## Matching a target minimum direct gap within crystals that contain tellurium

Which of 8 crystals that contain tellurium reaches a minimum direct gap of 3.217 eV within 0.070 eV? We answer this by calculating each candidate in turn with PBE0 in VASP. The crystal structures stem from an earlier PBEsol relaxation. The following table lists the mean atomic mass, known beforehand for every candidate.

| candidate | structure | mean atomic mass (u) |
|---|---|---|
| Hg6TeS5 | P31m | 124.3 |
| LiGaTe2 | I-42d | 83.0 |
| MgZnCd2Te4 | Cm | 103.1 |
| NaLiHgTe2 | P-4m2 | 97.1 |
| Cd4TeSeS2 | P3m1 | 90.0 |
| HgTe | wurtzite | 164.1 |
| CdHgTeSe | P3m1 | 129.9 |
| Cd2TeSe | P3m1 | 107.8 |

Among crystals that contain tellurium, a higher mean atomic mass mostly goes with a smaller minimum direct gap, according to earlier results. The search uses this to pick the next candidate. We begin with HgTe, which gives 0.609 eV. Since the value lies below the target, we choose a lower mean atomic mass and calculate LiGaTe2 (83.0 u), which gives 3.241 eV. This crystal meets 3.217 eV, and the search concludes.